### Candidate crystals of four elements for a prescribed band gap

Which of 16 crystals of four elements has a band gap of 4.438 eV, within 0.200 eV? Calculations with mBJ in VASP 6.6.1 are run for one candidate at a time. The geometries used here come from an earlier relaxation with PBE. The mean atomic mass of each candidate needs no new calculation. It is given in the table below.

| candidate | structure | mean atomic mass (u) |
|---|---|---|
| HfSi2SnO8 | P2_1 | 40 |
| Al2Ga2AsP3 | Amm2 | 45 |
| Si4BiSb3O14 | R-3m | 41 |
| Mg2SiGeN4 | Pc | 26 |
| Zn2WMoO8 | I-4 | 45 |
| MgZn3Cd3O7 | Cm | 48 |
| Sr2TaInN4 | C2/m | 66 |
| ZnCdSnO4 | Pmma | 51 |
| YSc2InN4 | I4/mmm | 44 |
| Li2WSnO6 | R3 | 41 |
| ScGa2BN4 | Pm | 31 |
| KHf2FeO6 | Amm2 | 55 |
| ScGa2InO6 | R3 | 40 |
| Al2Ga2SiO8 | Cm | 27 |
| HfSi2SnO8 | P-4 | 40 |
| Ag6MoSiO8 | R3 | 56 |

Among crystals of four elements, a higher mean atomic mass mostly goes with a smaller value of the band gap, according to earlier results. The search uses this relation.

ScGa2BN4 is calculated first. The result is 3.372 eV.

Too low a value calls for a lower mean atomic mass. The candidate Mg2SiGeN4, with 26 u, is calculated next and gives 4.534 eV.

It meets the target of 4.438 eV within the tolerance. The search ends after two runs.